The question is at which biaxial strain in the (010) plane the density of ScNb2AlO8 (C222) reaches 4.344 g/cm³, within 0.006 g/cm³. Calculations with r2SCAN in VASP answer it. The permitted settings are 0, +1.2, +2.4 and +3.6 %. Runs at other settings are not possible.

At +2.4 % the result is 4.263 g/cm³. It is known that stretching a crystal usually lowers its density. The value reached so far is too low. The next run therefore uses +1.2 %. Its result is 4.306 g/cm³. A linear estimate from the last two runs puts the target near +0.1 %. The run is made at 0 %, the closest setting. The result is 4.340 g/cm³. This lies within the tolerance, and the search ends.